The biaxial strain in the (0001) plane is sought at which the density of Sc2AlGaO6 (R3) reaches 4.667 g/cm³, within 0.009 g/cm³. This is answered by calculations with PBEsol in Quantum ESPRESSO 7.5. Runs are possible only at -1.2, 0, +1.2 and +2.4 %.

The first run is made at 0 %. It gives 4.608 g/cm³.

The present value is too low. The side to search is set by a known relation: stretching a crystal usually lowers its density. Accordingly −1.2 % is used. It yields 4.671 g/cm³. The result is close enough to 4.667 g/cm³, and the search is complete.